**Worked example: the strain along [0001] under uniaxial stress at which Co4Rh (R-3m) reaches a given volume per atom**

The task is to find the strain along [0001] under uniaxial stress at which Co4Rh (R-3m) has a volume per atom of 11.32 Å³, within 0.01 Å³. Each trial is a PBEsol calculation in VASP. Runs are available at 0, +0.5, +1 and +1.5 % only, so the answer must be sought among these settings.

The first run, at +1 %, gives 11.29 Å³.

Our value is too low at this stage. Since stretching a crystal usually gives it more volume, the next setting to try is +1.5 %, and it gives 11.32 Å³.

The value is now close enough to 11.32 Å³, and no further runs are needed.